We search 11 crystals that contain gold for one with a minimum direct gap of 1.760 eV, give or take 0.100 eV, running PBEsol in FLEUR MaX-R8.1 for one candidate at a time. Before these calculations, another method, PBE, relaxes the crystal structures. For guidance we list the known mean atomic mass of each candidate:

| candidate | structure | mean atomic mass (u) |
|---|---|---|
| CuAuCl2 | P3m1 | 82.85 |
| CuAuI2 | P3m1 | 128.58 |
| LiAuO | I4/mmm | 73.30 |
| KZrAuS3 | Cmcm | 70.58 |
| LiAuO | Fddd | 73.30 |
| InAu7O4 | C2/m | 129.80 |
| Li7AuO4 | R-3m | 25.80 |
| KLi2AuO2 | I4mm | 46.99 |
| CuAuCl2 | P4/mmm | 82.85 |
| AlAuO2 | R-3m | 63.99 |
| Rb3K3Au2O2 | P-4m2 | 79.96 |

Within crystals that contain gold, earlier results show that a higher mean atomic mass mostly means a smaller minimum direct gap. The search relies on this rule for these crystals only.

The calculation for CuAuI2, our first pick, gives 0.170 eV. That is too low, so we move to a crystal with a lower mean atomic mass: AlAuO2, at 63.99 u. It gives 1.861 eV. The linear estimate from the last two results points to a mean atomic mass near 67.85 u. The closest remaining candidate is KZrAuS3, at 70.58 u. Result: 0.629 eV. The search stops here after three runs. The results so far and the search rule put the wanted mean atomic mass between 63.99 u and 70.58 u, but none of the untried candidates falls in that range. The closest result is 1.861 eV for AlAuO2.